At which biaxial strain in its plane does the band gap of Bi2Sb4Te9 (single layer) reach 0.93 eV, within 0.02 eV? This was determined by rSCAN calculations in VASP. All calculations start from structures relaxed with PBE. The available settings are limited to -2, -1, 0, +1 and +2 %.

The first run, at -2 %, gives 1.09 eV. The value from the first run, taken at an end of the range, was too high. Since the search cannot go further in that direction, it proceeds to -1 %, where the value is 1.02 eV.

The last two runs, joined by a straight line, point to approximately +0.3 %. At 0 %, the closest available setting, the value is 0.92 eV. This agrees with the target of 0.93 eV within the tolerance, and the search ends after three runs.